# Finding the strain along [001] under uniaxial stress that gives IrWO6 (P4/mmm) a chosen volume per atom

The task is to find the strain along [001] under uniaxial stress at which the volume per atom of IrWO6 (P4/mmm) reaches 13.327 Å³, within 0.030 Å³. We answer this with PBEsol calculations in VASP 6.6.1. Calculations are available only at the following settings: -2.4, -1.2, 0, +1.2 and +2.4 %.

We start at 0 % and obtain 13.466 Å³. The next run uses -2.4 %. It was chosen because the value so far is too high and because stretching a crystal usually gives it more volume. The result is 13.195 Å³. From a straight line through the last two points, the target should lie near -1.2 %. The nearest setting we can use is -1.2 %, and it gives 13.331 Å³. With that, the target is reached within the tolerance and the workflow stops.